At which share of Na replaced by Li does the lattice parameter c of NaBiS2 (R-3m) reach 20.33 Å, within 0.07 Å? We answer this with optB88-vdW calculations in SIESTA 5.4.2. Only the settings 0, 33.3, 66.7 and 100 % are available for runs.

We start at 33.3 % and get 19.86 Å. This is below the target, but one point does not give a direction. A second run at 100 % gives 18.97 Å. That step went the wrong way, so we try 0 %, on the other side. It gives 20.31 Å. The result is within the tolerance, so no more runs are needed. The search took three runs.